For ZrPbS3 (Pnma), we search for the share of Zr replaced by Hf that brings the band gap to 0.946 eV, within 0.005 eV. Each run uses LDA in Quantum ESPRESSO. The available runs use 0, 25, 50, 75 and 100 %, and nothing lies in between.

The first run, at 0 %, gives 0.926 eV. The search starts at the end of the available range, but the value there is too low. As a result, every remaining candidate lies on one side, and 50 % comes next. It yields 0.945 eV. This lies within the tolerance, so the search stops after two runs.